**Biaxial strain in the (010) plane required for a given strain normal to the plane of Mn2FeNi12Pt (Pmmm)**

For Mn2FeNi12Pt (Pmmm), the biaxial strain in the (010) plane is sought at which the strain normal to the plane equals -1.141 % within 0.200 %. All runs use PBEsol in VASP 6.6.1. Calculations are available only at the following settings: -2, -1, +1 and +2 %.

At -1 %, the starting point, the result is 1.141 %. At this point the value is too high. From physics, a crystal that is stretched in a plane usually gets thinner across it, so +1 % comes next, with a result of -1.191 %. The search is complete after two runs, since the result lies within the tolerance. By interpolation, the setting for exactly -1.141 % is about +0.96 %.